The question addressed by these CHGNet 0.3.0 calculations in the chgnet package is at which shear strain between [1-100] and [11-20] the mean nearest-neighbour distance of AlCuAg (P3m1) equals 2.6263 Å, within a tolerance of 0.0007 Å. Runs can be performed at 0, +2.25, +4.5 and +6.75 %, and at no settings in between.

A first calculation at +6.75 % returns 2.6157 Å. The opening run sat at one end of the available settings, and the value it produced was too low. The remaining candidates all lie on one side, so +4.5 % comes next. Its result is 2.6214 Å. According to a straight line through the previous two runs, the target lies at about +2.6 %. At +2.25 %, the setting closest to this, the calculation gives 2.6262 Å. Since this falls within the tolerance, the search is finished.